At what biaxial strain in the (001) plane does the in-plane stress of Nb2AsP (Pc) come to 7.03 GPa? A result within 0.80 GPa is accepted, and each run is made with MACE-MPA-0 in MACE. Calculations can be carried out at the following settings only: -3, -1.5, +1.5 and +3 %.

The first run, at +3 %, gives 9.13 GPa.

The next setting is fixed by the observation that more stretching needs more tensile stress. As the present value is too high, the run is made at +1.5 %. It gives 4.97 GPa.

The search is ended without success. Although 7.03 GPa is bracketed by the results for +1.5 % and +3 %, both lie outside the tolerance. The best available setting is +1.5 %, with 4.97 GPa, while interpolation suggests that the target would be reached at about +2.2 %.